Using BLYP in VASP, candidates from 9 films that contain oxygen are calculated in turn to find an electron affinity of 3.27 eV, within 0.10 eV. Geometries come from an earlier relaxation with r2SCAN. From earlier calculations, band gap for each candidate is as follows.

| candidate | crystal structure | film | band gap (eV) |
|---|---|---|---|
| Sc2HfGeO7(010) | Cm | 4.4 Å | 3.24 |
| MgZnO2(11-20) | R3m | 4.8 Å | 2.06 |
| Nb2O5(010) | Pmmn | 6.4 Å | 1.96 |
| CdO(11-20) | wurtzite | 7.3 Å | 0.73 |
| YNbO4(001) | P2/c | 10.5 Å | 3.53 |
| MgTaNbO6(100) | P-42_1m | 9.5 Å | 2.83 |
| TaRhO4(110) | I4_1md | 9.5 Å | 0.47 |
| AgReO4(001) | I4_1/a | 11.3 Å | 1.98 |
| KClO3(010) | P2_1/m | 8.4 Å | 5.29 |

For films that contain oxygen, earlier calculations found a smaller electron affinity mostly where the band gap is larger. The next candidate is picked on that basis.

The search begins with KClO3(010), whose electron affinity is 1.27 eV. To raise the result, the next crystal has a smaller band gap: Sc2HfGeO7(010), at 3.24 eV. Its calculation gives 2.38 eV. Linear estimate from the last two results: a band gap of about 1.60 eV. Next is Nb2O5(010) (1.96 eV), the closest left, with 3.69 eV. Following a straight line through the last two results, a band gap of about 2.37 eV should fit. MgZnO2(11-20), with 2.06 eV, is the nearest remaining and gives 3.24 eV. That matches the target of 3.27 eV within the tolerance. Search done after four runs.